Here we look for a biaxial strain in the (0001) plane that brings the band gap of TiSi6C7 (R3m) to 0.292 eV. The tolerance is 0.010 eV. The runs use GFN1-xTB in tblite. The structures used here come from an earlier relaxation with PBEsol. Pick from -1.5, -0.75, 0, +0.75 and +1.5 %. Those are the only settings we can run.

First run: at 0 %, we get 0.398 eV. That is too high. One run does not tell us which way to go, so we try a second setting, -1.5 %. It gives 0.292 eV. The search ends here, after two runs, since this result meets the target within the tolerance.